### Finding the pressure for a target lattice parameter a in BiPO4 (Cmcm)

We look for the pressure at which BiPO4 (Cmcm) has a lattice parameter a of 6.837 Å. A deviation of up to 0.020 Å is accepted. The calculations use PBEsol in VASP 6.6.1. Calculations are available only at 0, 3, 6 and 12 GPa.

The first setting tried is 12 GPa. The calculation gives 6.779 Å. At this point the value is too low. The relevant fact is that pressure usually shortens the lattice parameters. This points to 3 GPa as the next setting. The run gives 6.934 Å. A straight line through the two latest runs suggests about 8.6 GPa. The run is made at 6 GPa, the closest available setting. It gives 6.878 Å. Settings 6 GPa and 12 GPa sit next to each other in the range. Their results bracket the target of 6.837 Å. Yet both are outside the tolerance. We report 6 GPa as the closest, with 6.878 Å. A linear estimate between them gives about 8.5 GPa.